# How to tune the density of MgCdTeS (R3m) through the biaxial strain in the (11-20) plane

We look for the biaxial strain in the (11-20) plane at which MgCdTeS (R3m) has a density of 4.217 g/cm³. A result within 0.005 g/cm³ of this counts as a match. All runs use PBE in VASP 6.6.1. Before we look for an answer, keep in mind that calculations can only be run at a fixed set of settings, namely -1, -0.5, 0, +0.5 and +1 %.

Our first calculation is at 0 %, and the result is 4.180 g/cm³. Let us use what we know from physics. The current value is too low, and stretching a crystal usually lowers its density. That points us toward -0.5 %, and the calculation gives 4.204 g/cm³. The last two runs define a straight line, and that line reaches the target near -0.77 %. The closest setting on offer is -1 %. It gives 4.228 g/cm³. The search ends without a matching setting. The target of 4.217 g/cm³ lies between the results for -1 % and -0.5 %, which are neighbouring settings, but neither result is within the tolerance. The closer of the two is -1 %, with 4.228 g/cm³. A straight line between the two results would reach the target at about -0.77 %.